The aim is the strain along [0001] under uniaxial stress giving Al2Ga3As4P (R3m) a mean nearest-neighbour distance of 2.455 Å, within 0.001 Å, found by PBE calculations in VASP 6.6.1. The runs are restricted to -2, -1, 0, +1 and +2 %.

Run one, at 0 %, gives 2.451 Å. The value so far is too low. Since stretching a crystal usually moves its atoms apart, the next run uses +2 %, which gives 2.461 Å.

By a straight line through the two latest runs, the target lies at about +0.8 %, so +1 % is next, giving 2.456 Å. The result matches the target of 2.455 Å within the tolerance, so the search ends after three runs.